**Exercise: adjusting the biaxial strain in the (001) plane to set the band gap of Si4GeSnN8 (Pm)**

At what biaxial strain in the (001) plane does the band gap of Si4GeSnN8 (Pm) reach 2.55 eV, to within 0.01 eV? We answer this with calculations using PBE in ABINIT. The runs are restricted to -0.5, 0, +0.5 and +1 %, and no other settings can be used.

At 0 %, the first calculation gives 2.64 eV. This lies above the target, and one point alone does not tell us which way to move. At -0.5 % we obtain 2.67 eV. The last step went the wrong way, so the next run is on the other side, at +0.5 %. It gives 2.60 eV. A linear estimate from the last two runs puts the target at about +1.21 %. The nearest setting we can use is +1 %, giving 2.56 eV. This result is close enough to the target, so no further runs are needed.